At which strain along [001] under uniaxial stress does the volume per atom of Pt2SiGe (Pmc2_1) reach 15.49 Å³, within 0.01 Å³? We answer this with calculations using PBEsol in VASP. We can only run the calculations at the following settings: -1.2, 0, +1.2 and +2.4 %. Values in between are not available.

At 0 %, the first calculation gives 15.55 Å³.

Our result is too high, so we need to move the setting. We know that stretching a crystal usually gives it more volume. That points us to −1.2 %, which gives 15.49 Å³.

That is close enough to the target of 15.49 Å³, so the search stops here after two runs.